Which biaxial strain in the (001) plane gives IrRu3 (Pmm2) a volume per atom of 14.3 Å³, within 0.1 Å³, is determined here by calculations with PET-OMat-S in UPET. Runs could be performed at 0, +1.5, +3 and +4.5 % and at no other settings.

Starting at 0 %, the value obtained is 13.9 Å³. The value so far was too low. Since stretching a crystal usually gives it more volume, the next run moved to +3 %, which gave 14.5 Å³.

On a straight line through the two latest results, the target falls at about +2.0 %, and the run at +1.5 %, the nearest available setting, gives 14.2 Å³. Since this is within the tolerance of the target value, the search was complete after three runs.